## Which biaxial strain in the (001) plane gives ZnIn2O4 (spinel) the wanted mean nearest-neighbour distance

At which biaxial strain in the (001) plane does the mean nearest-neighbour distance of ZnIn2O4 (spinel) reach 2.0886 Å, within 0.0007 Å? We answer this with MACE-MPA-0 calculations in MACE. The search is limited to the settings -1, -0.5, 0, +0.5 and +1 %.

A first run at +1 % returns 2.1024 Å.

The current result is too high, and stretching a crystal usually moves its atoms apart. The next run therefore uses +0.5 % and yields 2.1002 Å.

The direction is right, the step too small. A run further on, at 0 %, yields 2.0981 Å.

The last step moved in the right direction but not far enough, so the next run goes further, to -0.5 %. It gives 2.0934 Å.

A straight line through the two latest results meets the target near -1.01 %, so the next run uses -1 % and returns 2.0888 Å.

This lies within the tolerance of the target, so the search ends here.